The aim was to find the shear strain between [001] and [010] at which the mean nearest-neighbour distance of PtRu2 (C2/m) reached 2.6146 Å, within 0.0020 Å. This was answered with r2SCAN calculations in VASP 6.6.1. The set of settings was fixed in advance at 0, +2.25, +4.5 and +6.75 %, so runs could be made at these values only.

The run at 0 % came first and gave 2.6266 Å. With the first run already at the end of the available settings and its result too high, only one side was left to search. The run at +4.5 % followed and gave 2.6042 Å.

The last two runs, joined by a straight line, met the target near +2.4 %. The next run used +2.25 %, as near as was available, and gave 2.6153 Å. The result fell within the tolerance, and no further runs were needed.

Each run described above appears below, in the order in which it was made.

| strain (%) | mean nearest-neighbour distance (Å) |
|---|---|
| 0 | 2.6266 |
| 4.5 | 2.6042 |
| 2.25 | 2.6153 |